The pressure at which BN (zinc blende) has a lattice parameter a of 3.614 Å (tolerance 0.001 Å) is determined from a series of PBE calculations with CP2K 2026.2. Calculations are available only at 0, 2, 4, 6 and 8 GPa.

At 2 GPa, the calculation yields 3.621 Å. It is known that pressure usually shortens the lattice parameters. As the value so far is too high, the search continued with 6 GPa. The result was 3.609 Å. The straight line through the previous two results meets the target at roughly 4.3 GPa, so the next run is at 4 GPa, the closest setting available. It gives 3.615 Å. This satisfies the tolerance for the target value 3.614 Å, and the search ends after three runs.